At what strain along [110] under uniaxial stress does CaC2 (I4/mmm) attain a band gap of 1.71 eV, to within 0.01 eV? Calculations with r2SCAN in GPAW 26.7.0 are used to answer this. Calculations are available only at the following settings: -3, -1.5, 0, +1.5 and +3 %.

At 0 %, the initial calculation yields 1.65 eV. The result lies below the target. To establish which way to proceed, the calculation is repeated at +3 %, with the result 1.76 eV. A linear estimate from the last two runs places the target near +1.6 %. The closest setting available is +1.5 %, which yields 1.71 eV. This is within the tolerance around the target, and no further runs are needed. The search required three runs in total.

All runs of this study are tabulated below in the order of their execution.

| strain (%) | band gap (eV) |
|---|---|
| 0 | 1.65 |
| 3 | 1.76 |
| 1.5 | 1.71 |